Suppose we want a crystal with a bulk modulus of 172.6 GPa, give or take 5.0 GPa, among 9 crystals that contain bismuth. We calculate the bulk modulus of the candidates one by one with HSE06, using VASP. The table below lists the mean nearest-neighbour distance for each candidate, taken from earlier calculations.

```
candidate      structure  mean nearest-neighbour distance (Å)
NaBeBi          P6_3/mmc                                 2.77
GaBiTeO6            P312                                 1.98
Bi2O3              P-3m1                                 2.36
YBiO3              P-3m1                                 2.32
GaBiSeO6            P312                                 1.88
Li2Mg2BiAs         P-4m2                                 2.75
NbRuBi      half-Heusler                                 2.70
YBiO3               P3m1                                 2.29
GaBiSO6             P312                                 1.78
```

A useful guide here comes from earlier results for crystals that contain bismuth. In these, a larger mean nearest-neighbour distance is mostly found together with a lower bulk modulus, and we chose candidates accordingly.

First we calculate YBiO3 (P-3m1), which gives 141.8 GPa. That is too low. The next candidate should have a smaller mean nearest-neighbour distance, so we choose GaBiTeO6, with 1.98 Å, and obtain 152.3 GPa. That lies below the target, so we move to GaBiSeO6, which has a smaller mean nearest-neighbour distance of 1.88 Å. The calculation gives 159.2 GPa. This is too low, so we next take a crystal with a smaller mean nearest-neighbour distance: GaBiSO6, whose mean nearest-neighbour distance is 1.78 Å. It gives 172.8 GPa. That matches the target of 172.6 GPa, and so this crystal is the one sought. The search took four runs in total.